This work finds, by LDA calculations with FLEUR, the biaxial strain in the (100) plane for which the maximum atomic spin moment of FeCoNi (I4mm) equals 2.501 μB to within 0.005 μB. Before the present calculations, each structure was relaxed with PBE. Within this study, simulations are restricted to -2, -1, 0, +1 and +2 %.

The first run, at 0 %, gives 2.446 μB. Below target after one run, the search continues at +2 %, with a result of 2.502 μB. This value is within the tolerance, and the search stops here after two runs. The interpolated setting for exactly 2.501 μB is about +1.96 %.